BiSbSe3 (R3m): adjusting strain along [11-20] under uniaxial stress to obtain a required volume per atom

At which strain along [11-20] under uniaxial stress does the volume per atom of BiSbSe3 (R3m) reach 26.328 Å³, within 0.010 Å³? This is determined here through LDA calculations in CP2K. Only the settings -1.5, -1, -0.5 and 0 % are accessible to the calculations.

At 0 %, the initial calculation yields 26.404 Å³. At this stage the result is too high. It is known that stretching a crystal usually gives it more volume. The search therefore moves to -0.5 %, where the value is 26.356 Å³.

From the last two runs, a linear estimate puts the target at approximately -0.79 %. The nearest setting that can be used is -1 %, which gives 26.308 Å³. Although the target of 26.328 Å³ lies between the results for the neighbouring settings -1 % and -0.5 %, neither is within the tolerance. The closest result belongs to -1 %, namely 26.308 Å³. By linear interpolation, the target would be reached at approximately -0.79 %.